This search asks which of 12 crystals that contain silicon has a minimum direct gap of 7.849 eV, within 0.300 eV. We calculate the minimum direct gap with mBJ in VASP 6.6.1, one candidate at a time. The calculations start from structures already relaxed with PBEsol.

The mean atomic mass is available in advance for every candidate and appears in the table below.

```
candidate,structure,mean atomic mass (u)
ZnCdSiO4,Imma,39
Si9Ge,Imm2,33
HfSi2SnO8,I-4m2,40
SiGeSnO6,P2,35
YNbSi2O8,I-4,30
Si2Ge3SnN8,C2,36
Si7Sn,Cm,39
K2SiF6,Fm-3m,24
ZrSiO4,F-43m,31
ZnCu2SiSe4,I-4,67
Hf2SiPbO8,I-4m2,60
BaSi6N8,Imm2,28
```

For crystals that contain silicon, earlier results link a higher mean atomic mass to a smaller minimum direct gap in most cases, and the choice of the next candidate follows this trend. The first candidate is Si7Sn, with a minimum direct gap of 0.934 eV. The result falls short of the target. We pick K2SiF6, with a lower mean atomic mass of 24 u, and obtain 11.899 eV. A linear estimate from the last two results places the target near a mean atomic mass of 30 u. The closest remaining candidate is YNbSi2O8, at 30 u, which yields 3.512 eV. A linear estimate through the last two results gives a mean atomic mass of about 27 u for the target. BaSi6N8, at 28 u, comes closest among those left and yields 4.826 eV. The results so far and the search rule suggest that the wanted crystal should have a mean atomic mass between 24 u and 28 u. No untried candidate falls in this range, so the search stops here. Across four runs, the closest value is 4.826 eV, for BaSi6N8.